A search among crystals of space group Fmm2 for a specified density of states near the Fermi level

This brief records a search among 13 crystals of space group Fmm2 for a density of states near the Fermi level of 0.446 states/eV per atom (tolerance 0.030 states/eV per atom). Each candidate is calculated in turn with Quantum ESPRESSO 7.5 at the PBE level. Values of the volume per atom, known from earlier calculations, are listed for all candidates below.

| candidate | volume per atom (Å³) |
|---|---|
| Cu2SnP2Cl2 | 22.777 |
| FePt3B2 | 11.808 |
| Cu2PbP2Cl2 | 23.495 |
| ZnRh2Ge3 | 15.994 |
| CoPd3B2 | 11.239 |
| Ti3Co2Mo | 14.402 |
| Ba2Ir2N3F3 | 19.965 |
| CdRh2Pb3 | 21.995 |
| NbWMoSi6 | 13.986 |
| FeNi3B2 | 8.870 |
| MnFe4Co2 | 11.383 |
| InRh2Ge3 | 17.100 |
| CoNi3B2 | 8.750 |

The selection is guided by a trend seen in earlier results for crystals of space group Fmm2: those with a larger volume per atom tend to have a lower density of states near the Fermi level.

For the first candidate, MnFe4Co2, the density of states near the Fermi level comes out as 0.975 states/eV per atom. Since the value exceeds the target, the next candidate has a larger volume per atom. This is Ba2Ir2N3F3 (19.965 Å³), which yields 0.375 states/eV per atom. Since the value falls short of the target, the next candidate has a smaller volume per atom. This is ZnRh2Ge3 (15.994 Å³), which yields 0.460 states/eV per atom. With this result inside the tolerance, the crystal is identified and the search stops.